## Searching films with (010) faces that contain platinum for a chosen surface energy

Among 13 films with (010) faces that contain platinum, we look for a surface energy of 2.585 J/m², within 0.030 J/m². Calculations with EAM in LAMMPS handle one candidate at a time. Earlier calculations already give the mean nearest-neighbour distance of each candidate. The table below lists them.

| candidate | crystal structure | film | mean nearest-neighbour distance (Å) |
|---|---|---|---|
| AgAu2Pt3(010) | Amm2 | 8.3 Å | 2.66 |
| Fe3NiPdPt(010) | Amm2 | 7.4 Å | 2.54 |
| FeCo2Pt(010) | C2/m | 6.4 Å | 2.49 |
| NiCu2Pt(010) | Cm | 7.9 Å | 2.51 |
| CoNi2Pt2(010) | Imm2 | 7.2 Å | 2.51 |
| Pt2Mo(010) | Immm | 9.8 Å | 2.71 |
| Cu3AgPt2(010) | Amm2 | 7.4 Å | 2.59 |
| Al2CoPt2(010) | Imm2 | 5.6 Å | 2.62 |
| TiAl2CoPt2(010) | Amm2 | 5.8 Å | 2.65 |
| Pd3Pt2(010) | Immm | 7.9 Å | 2.70 |
| CoNiPt(010) | Imm2 | 8.9 Å | 2.52 |
| Fe3CoNiPt(010) | Amm2 | 3.7 Å | 2.50 |
| CoCu5Pt(010) | Cm | 3.9 Å | 2.49 |

For films with (010) faces that contain platinum, the mean nearest-neighbour distance and the surface energy tend to move in opposite directions. Earlier results show that a larger mean nearest-neighbour distance mostly means a lower surface energy. The search follows that hint.

The first calculation is for Pt2Mo(010). It yields 2.185 J/m². That is too low, so the next candidate should have a smaller mean nearest-neighbour distance. The choice is Cu3AgPt2(010), whose mean nearest-neighbour distance is 2.59 Å. It gives 1.866 J/m². Against expectation, the result for Cu3AgPt2(010) drifts away from the target. So the mean nearest-neighbour distance is only part of the picture. The search carries on. Since the value is too low, FeCo2Pt(010) is tried next for its smaller mean nearest-neighbour distance of 2.49 Å. It gives 2.577 J/m². It lies within the tolerance, so this is the crystal that was sought. The search took three runs.